# The mean nearest-neighbour distance of NiPd (P4/mmm) as a function of the shear strain between [100] and [001]

Our aim is a mean nearest-neighbour distance of 2.5979 Å for NiPd (P4/mmm), within 0.0020 Å, by choosing the shear strain between [100] and [001]. We find the right setting through PET-OMat-S calculations done with UPET 0.3.1. Keep in mind that runs are possible at 0, +1.2, +2.4 and +3.6 % and at no other settings.

A first run at 0 % gives a value of 2.6265 Å. Too high at the first, end-of-range setting. That leaves settings on one side only. The next, +1.2 %, gives 2.6156 Å.

By a linear estimate through the last two runs, the target lies near +3.1 %. The run at +3.6 %, the nearest available setting, gives 2.5934 Å. The target lies between the results at +1.2 % and +3.6 %, so we try +2.4 %, which lies between them. It gives 2.6045 Å. The search ends without a matching setting. The settings +2.4 % and +3.6 % are neighbours, and the target of 2.5979 Å lies between their results, but neither result falls within the tolerance. The closer of the two is +3.6 %, with 2.5934 Å. A straight line between the two results would reach the target at about +3.1 %.

For reference, here are all of these runs again, in the order in which they were made.

| strain (%) | mean nearest-neighbour distance (Å) |
|---|---|
| 0 | 2.6265 |
| 1.2 | 2.6156 |
| 3.6 | 2.5934 |
| 2.4 | 2.6045 |